**Finding the biaxial strain in the (001) plane that gives SrF2 (fluorite) its target volume per atom**

This memo tracks a search: for SrF2 (fluorite), what biaxial strain in the (001) plane brings the volume per atom to 16.79 Å³ within 0.02 Å³? Each run uses PBE in Quantum ESPRESSO. For this study, runs are limited to 0, +0.5, +1 and +1.5 %, with nothing in between.

Starting point: +1.5 %, which gives 17.00 Å³. So far the result is too high. We know that stretching a crystal usually gives it more volume, so that points to +0.5 % as the next setting. It gives 16.78 Å³. Good enough: it is inside the tolerance band around 16.79 Å³, so no further runs are needed. Exactly 16.79 Å³ would fall at about +0.545 %, going by interpolation between the runs.